We look for the strain along [001] under uniaxial stress at which Sn2SeS (Pmm2) has a volume per atom of 27.05 Å³, within 0.02 Å³, using PBE in CP2K 2026.2. The set of possible settings is limited to -1.5, -0.75, 0, +0.75 and +1.5 %.

Starting at 0 %, we get 27.14 Å³. Our value is too high. It is known that stretching a crystal usually gives it more volume. Following that, we try -1.5 % and obtain 26.93 Å³. A linear estimate from the last two runs puts the target near -0.64 %. We run at -0.75 %, the closest setting available, and get 27.04 Å³. That is close enough to the target of 27.05 Å³, and the search stops.